At which pressure does the mean nearest-neighbour distance of NiRuSi4 (R-3m) come to 2.3610 Å, within a tolerance of 0.0020 Å? This is established through calculations with PBE using CP2K 2026.2. Results can be obtained at 0, 2.5, 5 and 7.5 GPa, and at no other settings.

The first run, at 0 GPa, gives 2.3763 Å. The result so far is too high. The relation that pressure usually brings the atoms closer together determines the side on which the search continues, and the calculation at 2.5 GPa yields 2.3623 Å. The target of 2.3610 Å is met at 2.5 GPa, where the result is 2.3623 Å. In all, two runs were made.